We want to find, among 14 films that contain zinc, a crystal whose ionisation energy is 6.3 eV, allowing 0.1 eV. The ionisation energy is calculated for one candidate after another with PBE+D3 in SIESTA. The crystal structures were relaxed beforehand with PBEsol.

Earlier calculations give the band gap of each candidate, as listed below.

```
candidate          crystal structure    film  band gap (eV)
ZnHgO2(11-20)                   P3m1  10.0 Å           0.78
Li2ZnGeO4(010)                  C2/m   7.3 Å           2.36
ZnCd3Se2S2(11-20)                R3m  10.3 Å           1.75
ZnSnO3(0001)                     R-3   4.7 Å           2.78
MgZn2CdO4(11-20)                P3m1   8.3 Å           1.45
ZnHgTeSe(11-20)                 P3m1   4.3 Å           2.36
MgZnO2(110)                   P4/mmm   6.4 Å           1.46
MgZn3SeS3(010)                    Cm   7.8 Å           3.01
ZnSnSb2(110)                   I-42d   4.4 Å           0.58
ZnGeN2(11-20)                    R3m   4.8 Å           0.62
Zn5Se2S3(11-20)                  R3m   3.9 Å           3.37
Zn5Te4Se(100)                   Imm2   6.4 Å           1.88
MgZn2Cd2Te5(010)                Imm2   4.5 Å           2.42
MgZn3HgS5(11-20)                 R3m   3.9 Å           2.84
```

In earlier results for films that contain zinc, the band gap and the ionisation energy mostly rise together: a larger band gap tends to come with a higher ionisation energy. This informs which candidate we take.

Our first choice is ZnCd3Se2S2(11-20). The result is 5.8 eV.

Since the value is too low, we pick a candidate with a larger band gap. That is Li2ZnGeO4(010), at 2.36 eV, which yields 5.8 eV.

The value falls short, so we go to MgZn3SeS3(010), whose band gap of 3.01 eV is larger. We obtain 6.2 eV.

With this crystal the target of 6.3 eV is met, and the search ends after three runs.